To find where the volume per atom of AlAgTe2 (I-42d) comes to 30.577 Å³, within 0.020 Å³, we vary the strain along [110] under uniaxial stress and calculate each setting with r2SCAN in the unnamed code. Each candidate setting must come from this list: -1.6, -0.8, 0, +0.8 and +1.6 %.

A first calculation at 0 % yields 30.730 Å³.
So far the result is too high, and physics points the way: stretching a crystal usually gives it more volume. The search therefore tries -1.6 % and obtains 30.564 Å³.
This result lies close enough to the target of 30.577 Å³, and the search ends after two runs.